To find which of 9 films that contain arsenic has an electron affinity of 4.9 eV within 0.1 eV, calculations with PBEsol in Quantum ESPRESSO 7.5 were carried out candidate by candidate. For each candidate, the band gap is known from previous calculations and is shown in the table below.

| candidate | crystal structure | film | band gap (eV) |
|---|---|---|---|
| Ga4SbAs3(010) | Cm | 10.2 Å | 0.98 |
| AlGaAsP(010) | Pmc2_1 | 6.8 Å | 1.14 |
| AlAs(11-20) | wurtzite | 10.0 Å | 1.49 |
| In3AsPN(11-20) | P3m1 | 4.0 Å | 1.55 |
| Ca4SbAsO(100) | I4mm | 4.6 Å | 1.03 |
| Ga2AsP(100) | Pmn2_1 | 5.9 Å | 0.24 |
| AlGa3As3P(010) | Cm | 9.9 Å | 0.71 |
| AlGaInAs3(010) | Imm2 | 8.2 Å | 0.94 |
| Al3In2As3P2(11-20) | R3m | 8.1 Å | 1.17 |

Among films that contain arsenic, a larger band gap has been found in earlier results to go mostly with a smaller electron affinity, and the choice of candidates was guided accordingly. The calculation for Ga4SbAs3(010), taken first, gave 4.0 eV. A crystal with a smaller band gap was needed after this low value, and AlGa3As3P(010), at 0.71 eV, was calculated, giving 4.4 eV. By a linear estimate from the two latest results, the target corresponds to a band gap of about 0.37 eV. The closest remaining candidate, Ga2AsP(100) at 0.24 eV, yielded 5.0 eV. Since the result corresponds to the target of 4.9 eV, this crystal was taken as the one sought.